**Identifying a crystal with a given substitution energy among titanium-doped crystals**

The task is to find, among 9 titanium-doped crystals, a crystal whose substitution energy is -1.301 eV, within 0.100 eV. Each candidate is calculated in turn with SevenNet-0+D3(BJ) as implemented in SevenNet 0.13.0.

The change in volume per atom of each candidate is known from earlier calculations and is listed in the following table.

| candidate | crystal structure | defect | change in volume (%) |
|---|---|---|---|
| SnO2 | Cmmm | Ti-doped, −2.4% biaxial strain in the (110) plane, cell of 24 atoms | -0.86 |
| K2TaNbO6 | R3m | Ti-doped, cell of 40 atoms | -0.59 |
| AlBiO3 | R3c | Ti-doped, cell of 40 atoms | 2.39 |
| Bi3SbTe5Se | P1 | Ti-doped, cell of 30 atoms | -2.10 |
| Bi3SbTe3Se3 | Cm | Ti-doped, cell of 30 atoms | -1.80 |
| Sb4SeS5 | Cm | Ti-doped, cell of 30 atoms | -2.19 |
| Sn2SeS3 | P3m1 | Ti-doped, +1% biaxial strain in the (0001) plane, cell of 24 atoms | -2.24 |
| Sc2GaInN4 | P2_1/m | Ti-doped, cell of 32 atoms | -0.64 |
| Al2Ga3As5 | R3m | Ti-doped, cell of 30 atoms | -0.05 |

In titanium-doped crystals, as earlier results show, those with a larger change in volume per atom mostly also have a higher substitution energy. The search is directed accordingly.

For Ti-doped Al2Ga3As5, the first candidate, the substitution energy comes out as 0.303 eV.

Since the result is too high, the next candidate should have a smaller change in volume per atom. We choose Ti-doped Bi3SbTe5Se, with -2.10 %, and obtain -1.290 eV.

No further crystals need to be examined, since this one meets the target within the tolerance.